Finding the pressure that gives Mn3CdTe4 (P-3m1) a chosen lattice parameter c

Using PBE in VASP, we look for the pressure at which the lattice parameter c of Mn3CdTe4 (P-3m1) equals 13.31 Å to within 0.02 Å. We can run the calculation at 0, 1.5, 3, 4.5 and 6 GPa, and at no other setting.

The first run, at 4.5 GPa, gives 13.02 Å.
The result so far is too low, and pressure usually shortens the lattice parameters. On that basis the search continues with 3 GPa, which returns 13.11 Å.
From the last two runs, a linear estimate gives about -0.3 GPa. At 0 GPa, the nearest available setting, the result is 13.32 Å.
Since this is within the tolerance, we stop here.